# Finding a crystal with a wanted density among crystals of space group Pm that contain silicon

In this example, the question is which of 14 crystals of space group Pm that contain silicon has a density of 9.141 g/cm³, within 0.300 g/cm³. We calculate the density for one candidate at a time, using PBEsol in VASP. We already know the mean atomic mass of all candidates. It is listed below.

```
candidate    mean atomic mass (u)
Si4Ge3C                      42.8
Ni3PdPt4Si8                  80.5
ZrHfTiPdSi4                  67.0
Ni2AuPtSi4                   77.7
Ti3TaSi4                     54.6
Ti2Mo2Si3Ge                  55.6
ZrPt7Si8                    105.1
Si5Ge5C2                     44.0
Ta3PtSi4                    106.3
ZrTiV2Si4                    44.2
Pd2Pt6Si7Ge                 103.3
Si2Ge3SnSb8                  97.6
Si8Ge3C5                     31.4
Si10GeSn                     39.3
```

Since earlier results for crystals of space group Pm that contain silicon show that a higher mean atomic mass mostly comes with a higher density, the mean atomic mass gives us a hint about where to look.

Starting with Ti2Mo2Si3Ge, the calculation yields 6.227 g/cm³.

That falls short, so the next candidate is Ni3PdPt4Si8, with a higher mean atomic mass of 80.5 u. Its result is 9.727 g/cm³.

A straight line through the last two results puts the target at a mean atomic mass of about 76.3 u. Among the crystals left, Ni2AuPtSi4 comes nearest (77.7 u), and it gives 9.323 g/cm³.

This is the crystal we were looking for, so the search is finished.